Matching a wanted volume per atom within crystals of three elements

Target: volume per atom of 8.647 Å³ ± 0.900 Å³ among 12 crystals of three elements. Candidates are calculated one by one with PET-MAD-S 1.6 in UPET 0.3.1.

Already available for all candidates is the mean atomic mass:

| candidate | mean atomic mass (u) |
|---|---|
| BaSbH (R3m) | 86.7 |
| MoTeO6 (P4/mmm) | 39.9 |
| ZnGe2H6 (I4/mmm) | 24.1 |
| Ge3SnTe4 (Pm-3m) | 105.9 |
| In2CdTe4 (I-4) | 121.8 |
| TiNb5N6 (P-6m2) | 49.7 |
| SiGeO4 (Pmmm) | 27.5 |
| Zr3WSi4 (Pm) | 71.2 |
| Al5SbP4 (Imm2) | 38.1 |
| Al3GaSb4 (P-43m) | 79.7 |
| Au4Br3N3 (C2) | 107.0 |
| InAuSb2 (R3m) | 138.8 |

The choice of candidates follows a trend seen earlier for crystals of three elements. Those with a higher mean atomic mass mostly have a larger volume per atom. Starting with In2CdTe4: 36.191 Å³. To bring the value down, ZnGe2H6 is chosen for its lower mean atomic mass (24.1 u). Result: 9.385 Å³. The result is close enough to 8.647 Å³, and the search ends with this crystal.